Calculations with VASP 6.6.1 at the PBE+D3(BJ) level are applied to 12 crystals that contain lithium, one at a time, to find a crystal whose minimum direct gap is 4.012 eV within 0.100 eV.

The table below lists the volume per atom of each candidate, taken from earlier calculations.

| candidate | structure | volume per atom (Å³) |
|---|---|---|
| LiH2N | P4_2/ncm | 7.0 |
| Li2CuBr2Cl | P3m1 | 18.2 |
| LiSe2ClO2 | Imm2 | 21.8 |
| LiMgF3 | cubic perovskite | 11.6 |
| LiInPCl | R3m | 22.2 |
| LiBiBr4 | C2/m | 29.7 |
| LiInNCl | R3m | 15.4 |
| LiAlI4 | P-4m2 | 33.1 |
| NaLiH2 | P4/mmm | 10.5 |
| LiCuO | I4/mmm | 11.1 |
| LiBiNF | R3m | 14.4 |
| Li2H2SeO | Pm | 11.8 |

The choice of candidates was guided by earlier results for crystals that contain lithium, in which a larger volume per atom is mostly accompanied by a smaller minimum direct gap.

Beginning with LiInPCl, one obtains a minimum direct gap of 1.502 eV. Since the target is undershot, the next candidate is NaLiH2, whose volume per atom is smaller at 10.5 Å³, and it returns 4.012 eV. As this result meets the target within the tolerance, this crystal is the one being looked for, and the search was complete after two runs.